We want the biaxial strain in the (110) plane at which the density of BaTiO3 (cubic perovskite) comes to 6.07 g/cm³, give or take 0.02 g/cm³. Calculations with PBE in SIESTA 5.4.2 should tell us. For this study, runs are limited to -4.5, -3, -1.5 and 0 %, with nothing in between.

First up is −3 %, giving 6.21 g/cm³. So far the result is too high. We know that stretching a crystal usually lowers its density, so that points to −1.5 % as the next setting. It gives 6.08 g/cm³. Good enough: it is inside the tolerance band around 6.07 g/cm³, so no further runs are needed.